**Search over pressure for a target mean nearest-neighbour distance of MgZnSeS (P3m1)**

I wanted to find the pressure at which the mean nearest-neighbour distance of MgZnSeS (P3m1) reaches 2.3794 Å, within 0.0030 Å, using PBEsol calculations in GPAW 26.7.0. Calculations can be carried out at 0, 1.5, 3 and 6 GPa and at no other setting.

The first run, at 0 GPa, gave 2.3978 Å. The last value was too high. Because pressure usually brings the atoms closer together, I chose 3 GPa for the next run, and it gave 2.3664 Å.

From a straight line through the last two runs I expected the target near 1.8 GPa. The run at 1.5 GPa, the nearest setting, gave 2.3814 Å. The result lies within the tolerance of the target, so no further runs are needed.

The following table gives each run I performed, in the order in which it was done.

```json
[
  {"pressure (GPa)": 0, "mean nearest-neighbour distance (Å)": 2.3978},
  {"pressure (GPa)": 3, "mean nearest-neighbour distance (Å)": 2.3664},
  {"pressure (GPa)": 1.5, "mean nearest-neighbour distance (Å)": 2.3814}
]
```